Our aim was to identify, among 11 crystals that contain carbon, a crystal with a density of 10.3 g/cm³ to within 0.2 g/cm³. Each candidate's density was calculated in turn with r2SCAN in GPAW 26.7.0. The table below gives the mean atomic mass of each candidate, which was known before the search began.

```
candidate            mean atomic mass (u)
Ti2AlC (P6_3/mmc)                      34
Ta2Nb2TeC2S (Pmm2)                     91
Ba2Au2CS (P-6m2)                      119
TiAlCN (P3m1)                          25
Ti3Al2Mo3C4 (P3m1)                     44
TiMoC2 (R-3m)                          42
Y3CF5 (P-62m)                          42
Li6SeC (P-6m2)                         17
Si12GeSnC10 (Amm2)                     27
ZrMoC2 (P4/mmm)                        53
Ti3Al3C5 (P6_3/mmc)                    26
```

Earlier results for crystals that contain carbon show that those with a higher mean atomic mass mostly also have a higher density, and this was used to guide the choice of candidates.

We began with Y3CF5 and obtained a density of 4.8 g/cm³. Since the value lay below the target, the next candidate was Ta2Nb2TeC2S, which has a higher mean atomic mass of 91 u, and its calculation returned 10.2 g/cm³. With this result the sought crystal had been found, and no further candidates were examined.